At which pressure does the change in volume per atom of ZnGa6SiN8 (Pm) come to -4.9 %, within 0.2 %? Calculations with PBEsol in VASP 6.6.1 answer this. Runs are available only at the following settings: 3, 6, 9 and 12 GPa.

The search starts at 6 GPa, which gives -2.9 %. Too high so far. To find out which way to move, a second run is done at 3 GPa, with a result of -1.5 %. Drawing a straight line through the last two results puts the target near 10.3 GPa. The closest setting on offer is 9 GPa, and it gives -4.2 %. Going the same way a bit further, the run at 12 GPa gives -5.4 %. The search ends without a match. Settings 9 GPa and 12 GPa are neighbours, and the target of -4.9 % falls between their results, yet both miss the tolerance. The nearer one is 12 GPa, which gives -5.4 %. Drawing a straight line between the two results puts -4.9 % at roughly 10.8 GPa.